## Locating a target value of elastic constant C11 among crystals that contain gallium

Which of 11 crystals that contain gallium has an elastic constant C11 of 282.45 GPa within 8.00 GPa? To answer this, candidates were calculated one after another using PBE as implemented in CP2K.

Each candidate's mean nearest-neighbour distance is already known from earlier calculations, and the values are tabulated as follows.

| candidate | mean nearest-neighbour distance (Å) |
|---|---|
| SrGa2Pd2 (I4/mmm) | 2.7329 |
| GaCd2CuS4 (I-42m) | 2.3977 |
| Y2GaAg (P4/mmm) | 3.1209 |
| Li3Ga (Fm-3m) | 2.7712 |
| GaInN2 (P-4m2) | 2.0479 |
| GaN (wurtzite) | 1.9758 |
| GaAuSi (half-Heusler) | 2.6401 |
| Ga2InN3 (I-4m2) | 2.0235 |
| GaCd2Ni3 (P4/mmm) | 2.6130 |
| YGa2InN4 (P-42m) | 2.0681 |
| GaBP2 (P3m1) | 2.0930 |

Among crystals that contain gallium, a larger mean nearest-neighbour distance has in earlier results mostly gone with a lower elastic constant C11. The selection of candidates was guided accordingly.

The first calculation, for SrGa2Pd2, yields an elastic constant C11 of 86.13 GPa. The result is under the target, so we moved to GaN, a crystal with a smaller mean nearest-neighbour distance (1.9758 Å). Its value is 319.86 GPa. A linear estimate from the two most recent results places the target near a mean nearest-neighbour distance of 2.0970 Å. The nearest remaining candidate is GaBP2, with 2.0930 Å, which yields 204.40 GPa. Joining the last two points by a straight line suggests a mean nearest-neighbour distance of roughly 2.0138 Å. We therefore calculated Ga2InN3 (2.0235 Å), the closest of those left, obtaining 279.19 GPa. Its value matches the target of 282.45 GPa within the tolerance, so this is the crystal being looked for.